The question is which of 11 crystals that contain oxygen has a minimum direct gap of 1.186 eV within 0.100 eV. To answer it, we calculate the minimum direct gap with PBE+D3(BJ) in Quantum ESPRESSO 7.5, taking the candidates one by one.

Before starting, we list the volume per atom of each candidate, which is known from earlier calculations.

\begin{tabular}{lr}
\hline
candidate & volume per atom (Å³) \\
\hline
Ba2TeO (P3m1) & 38.340 \\
RbO3F (R3m) & 20.178 \\
LiPH2O2 (C2/m) & 12.063 \\
Li2MgO2 (P-3m1) & 8.290 \\
BiIO (P4/nmm) & 24.415 \\
MgO (P6\_3/mmc) & 11.075 \\
MgPbO2 (P4mm) & 16.888 \\
LuAl2BiO6 (Fm-3m) & 10.189 \\
LiHO (P4/nmm) & 8.345 \\
MgO (wurtzite) & 11.843 \\
Si3GeO8 (Cmmm) & 8.310 \\
\hline
\end{tabular}

Our choice is guided by earlier results for crystals that contain oxygen, in which a larger volume per atom mostly went along with a smaller minimum direct gap. Beginning with BiIO, we find a minimum direct gap of 1.850 eV. As the last result is too high, we pick Ba2TeO, whose volume per atom of 38.340 Å³ is larger, and find 1.215 eV. Since this is within the tolerance of the target, this crystal is the one we were looking for.